# Volume per atom of NaInO (P4/mmm) as a function of biaxial strain in the (110) plane

Calculations with PET-MAD-S 1.6 in UPET 0.3.1 were used to find the biaxial strain in the (110) plane giving NaInO (P4/mmm) a volume per atom of 16.697 Å³, within 0.030 Å³. Runs were possible only at the following settings: 0, +0.75, +1.5 and +2.25 %.

The search began at +2.25 %, which gave 16.881 Å³.

The value so far was too high. Since stretching a crystal usually gives it more volume, the next run used +1.5 %, which gave 16.694 Å³.

This was within the tolerance, and the search ended after two runs.